The strain along [010] under uniaxial stress is varied until the transverse strain of NaLaZn2Ag2 (Cm) equals 0.57 % to within 0.05 %. Each run is a calculation with PBEsol in GPAW. Runs can be carried out at -1.6, -0.8, +0.8 and +1.6 % only.

A first calculation is carried out at +0.8 %. It gives −0.26 %.

With the value too low, the relation that a crystal that is stretched in one direction usually shrinks across it determines the side on which to continue. The run at −0.8 % returns 0.28 %.

Fitting a straight line to the two most recent runs gives an estimate of about −1.66 %. The nearest setting that can be used is −1.6 %, where the result is 0.59 %.

This result is within the tolerance, and the search ends after three runs.